For CoNiTe2 (P-3m1), we looked for the strain along [0001] under uniaxial stress at which the volume per atom was 17.92 Å³, give or take 0.01 Å³. We ran PBE in VASP 6.6.1 at one setting after another. We restricted ourselves to -2, -1, 0, +1 and +2 %, because no calculations could be carried out at any other setting.

We began with a run at 0 %, which gave 18.07 Å³. We were too high at this stage. Since stretching a crystal usually gives it more volume, we moved to -2 %, on the side that should correct this. That run gave 17.92 Å³. This met the target of 17.92 Å³ within the tolerance, so we stopped.